### Screening crystals with the rock-salt structure for a chosen lattice parameter a

Which of 14 crystals with the rock-salt structure has a lattice parameter a of 3.9398 Å, within 0.0600 Å? I calculated the lattice parameter a with PBEsol in Quantum ESPRESSO, one candidate at a time.

The known mean atomic mass of the candidates is as follows.

```
candidate  mean atomic mass (u)
RbBr                         83
InSb                        118
SnN                          66
PtSi                        112
LiI                          67
YP                           60
VH                           26
BeSe                         44
VS                           42
PtS                         114
GaSb                         96
CoSi                         44
SnC                          65
ScC                          28
```

Among crystals with the rock-salt structure, earlier results show that those with a higher mean atomic mass mostly have a larger lattice parameter a. I used this to guide the choice. A first run for SnN gives 4.8364 Å. Since the result is too high, the next candidate has a lower mean atomic mass. I chose VH (26 u), which gives 3.8996 Å. I therefore take this crystal as the answer to the search, after two runs in total.